The aim is to find, among 9 crystals of space group I-4m2, one with a density of 10.602 g/cm³ (tolerance 0.100 g/cm³). Each candidate is calculated in turn with RPBE in VASP.

The mean atomic mass is already known for all candidates:

```
candidate,mean atomic mass (u)
Al2BSb3,71.7
Al2BP3,26.3
ZrHfO4,55.6
Al2BAs3,48.3
Na2LaLuO4,53.0
ZrHf2NbN4,74.6
ZrHfSiGeO8,41.5
YVSi2O8,27.0
Al2BN3,17.8
```

The choice is guided by earlier results for crystals of space group I-4m2: where the mean atomic mass is higher, the density is mostly higher. The first candidate is Al2BP3, with a density of 2.435 g/cm³. Since the value is too low, we pick ZrHf2NbN4 with its higher mean atomic mass (74.6 u) and obtain 10.545 g/cm³. The target, 10.602 g/cm³, is met within tolerance, so the search ends with this crystal after two runs.